## Searching crystals that contain boron for a target band gap

A band gap of 0.866 eV is wanted, within 0.200 eV. The candidates are 10 crystals that contain boron. Each is calculated in turn, with G0W0@PBEsol in VASP 6.6.1. Before these calculations, the structures had been relaxed with PBEsol. The table below gives the known mean atomic mass of every candidate.

| candidate | mean atomic mass (u) |
|---|---|
| AlBO3 (R-3c) | 17 |
| B2SbAs (P-4m2) | 55 |
| GaBP2 (P-4m2) | 36 |
| AlBN2 (P-4m2) | 16 |
| InBSbP (R3m) | 70 |
| B3PN2 (I-4m2) | 15 |
| AlBAs2 (R3m) | 47 |
| GaBSO2 (Ima2) | 29 |
| ScBO3 (R-3c) | 21 |
| GaB2N3 (Imm2) | 22 |

Earlier results are available for crystals that contain boron. They show that those with a higher mean atomic mass mostly have a smaller band gap, and the candidates are chosen accordingly. The first candidate is ScBO3. Its band gap comes out as 7.066 eV. Too high a value is found. Next comes InBSbP, whose mean atomic mass is higher, at 70 u. The result is 0.988 eV. The target of 0.866 eV is met by this crystal. The search stops here.